For ZnSe (zinc blende), the goal is a density of 5.299 g/cm³ within 0.007 g/cm³, and the biaxial strain in the (001) plane that gives it is sought through PBEsol calculations in VASP 6.6.1. Runs are possible at 0, +1.2, +2.4 and +3.6 % only, so the answer has to be one of these settings.

The first run, at 0 %, gives 5.350 g/cm³. So far the result is too high, and because stretching a crystal usually lowers its density, the search moves to +1.2 %. There the calculation gives 5.300 g/cm³. This is within the tolerance, and the search ends after two runs.